### On the strain along [100] under uniaxial stress required for a given volume per atom of NiPd3Si2Ge2 (Pm)

The aim is to find the strain along [100] under uniaxial stress at which the volume per atom of NiPd3Si2Ge2 (Pm) equals 15.202 Å³, within a tolerance of 0.006 Å³. The calculations use PBE in VASP. The set of settings at which calculations were possible is limited to -1.5, -0.75, 0, +0.75 and +1.5 %.

At 0 %, the initial run yields 15.168 Å³. The value obtained so far is too low. Since stretching a crystal usually gives it more volume, the next run uses +1.5 %, which gives 15.223 Å³. A linear estimate from the last two runs places the target near +0.93 %. The closest setting that can be used is +0.75 %, and there the value is 15.201 Å³. The result is therefore within the tolerance, and the search concludes.